### Lattice parameter c of W2MoTeO12 (Pmmm) as a function of pressure

Target: a lattice parameter c of 7.6713 Å for W2MoTeO12 (Pmmm), within 0.0030 Å. Variable: pressure. Method: SevenNet-0 in SevenNet. Only the following settings are available: 0, 1.5, 3 and 4.5 GPa.

The first run is at 0 GPa. It gives 7.6897 Å. Because pressure usually shortens the lattice parameters and the current value is too high, the next setting to try is 3 GPa. This yields 7.6519 Å. A straight line through the last two runs reaches the target at about 1.5 GPa. The nearest available setting is 1.5 GPa. It gives 7.6704 Å. This lies within the tolerance. The search ends.